### Locating the biaxial strain in the (100) plane at which Sn2Sb2Te3S2 (Cm) reaches the wanted density

Task for Sn2Sb2Te3S2 (Cm): tune the biaxial strain in the (100) plane until the density hits 5.489 g/cm³, within 0.020 g/cm³. All runs use PET-MAD-S 1.6 in UPET. The only settings we can calculate are -4.5, -3, -1.5 and 0 %.

First run at 0 %: 5.364 g/cm³. The current value is too low. Because stretching a crystal usually lowers its density, the search continues with -1.5 % and gets 5.490 g/cm³. The result falls within the tolerance, and the search ends.